## Crystals of space group R3m: selection by elastic constant C44

The aim is to find, among 12 crystals of space group R3m, one with an elastic constant C44 of 21.76 GPa to within 3.00 GPa. Candidates are calculated one after another using PET-OMat-S in UPET. Each candidate's volume per atom, from earlier calculations, appears in the table below.

```
candidate,volume per atom (Å³)
Cu4Ag3Pt,14.645
ZnPtP2,19.732
LiInTe2,34.035
Al5Sb4As,28.855
YGaN2,15.189
Al2NiCu,13.367
Al2B3Sb5,22.742
LiFe3Co3SiGe3,12.319
V2NiPdSi2,15.068
V2CoNiSi2,13.397
ZrTiNb2N4,10.966
CdCuS2,21.507
```

Guided by earlier results for crystals of space group R3m, in which a larger volume per atom mostly came with a lower elastic constant C44, the search picks its candidates accordingly. For the first candidate, Cu4Ag3Pt, the elastic constant C44 comes out as 27.97 GPa. Too high a result leads to YGaN2, a candidate with a larger volume per atom (15.189 Å³). The calculation gives 21.62 GPa. That crystal meets the target of 21.76 GPa, and the search stops here.